Target: a band gap of 4.17 eV (tolerance 0.01 eV) for ZrHfO4 (P-4m2), adjusted through the strain along [001] under uniaxial stress. Method: PBE, VASP. The computed settings are restricted to -1.5, -1, -0.5 and 0 %.

Starting at 0 %, the calculation gives 4.26 eV.

A value that is too high at the very end of the range leaves only the settings on one side to be tried, and the search accordingly moved to -0.5 %, where the result was 4.21 eV.

The last two results, connected by a straight line, meet the target at about -0.90 %. At -1 %, the closest available setting, the result is 4.17 eV.

The result agrees with the target of 4.17 eV within the tolerance, so no further runs were made.